At what biaxial strain in the (100) plane does the in-plane stress of ZrCu (Cm) reach 1.025 GPa within 0.200 GPa? Runs with MACE-MPA-0 in MACE settle this. Calculations are available only at -2.4, -1.2, +1.2 and +2.4 %, so the answer must be chosen from these settings.

Starting at -2.4 % gives -1.891 GPa. It is known that more stretching needs more tensile stress. The present value is too low, so the search moves to -1.2 % and obtains -0.835 GPa. A linear estimate from the last two results puts the target at about +0.9 %, so the run is made at +1.2 %, the closest setting available, and gives 0.948 GPa. This agrees with the target of 1.025 GPa within the tolerance, so the search ends after three runs.